Here we search among crystals. There are 9 crystals with the Heusler structure that contain copper to choose from. We want a longitudinal speed of sound of 4.6 km/s (within 0.1 km/s). Each calculation uses UPET with PET-OMAD-S and covers one candidate.

Earlier calculations give the mean nearest-neighbour distance of each candidate. They are listed below.

| candidate | mean nearest-neighbour distance (Å) |
|---|---|
| HfZnCu2 | 2.64 |
| TaCuRu2 | 2.63 |
| ZrInCu2 | 2.75 |
| LiCu2Si | 2.46 |
| YInCu2 | 2.83 |
| YCu2Pb | 2.88 |
| LiLuCu2 | 2.77 |
| NbAlCu2 | 2.62 |
| YScCu2 | 2.88 |

We can use a trend seen in crystals with the Heusler structure that contain copper. Those with a larger mean nearest-neighbour distance mostly have a lower longitudinal speed of sound.

1. The first candidate is TaCuRu2. Its longitudinal speed of sound comes out at 5.0 km/s.
2. Since the value exceeds the target, the next candidate should have a larger mean nearest-neighbour distance. This is ZrInCu2, at 2.75 Å, which yields 4.6 km/s.

This crystal is the one we were looking for.